In this example we ask at which pressure the density of Rh5B4 (P6_3/mmc) reaches 10.19 g/cm³, within 0.03 g/cm³. We answer the question with calculations using PBEsol in VASP. The available settings are limited to 0, 5, 10, 15 and 20 GPa, and the answer must be sought among these.

A first calculation is made at 0 GPa. The result is 9.71 g/cm³. Our result is too low, and we use what is known to decide the next step. As pressure raises the density, the appropriate setting is 10 GPa. With it we obtain 10.03 g/cm³. If we draw a straight line through the last two runs, it meets the target at roughly 15.0 GPa. We therefore take the nearest available setting, 15 GPa, and obtain 10.18 g/cm³. With this result the target is met within the tolerance. In total the search required three runs.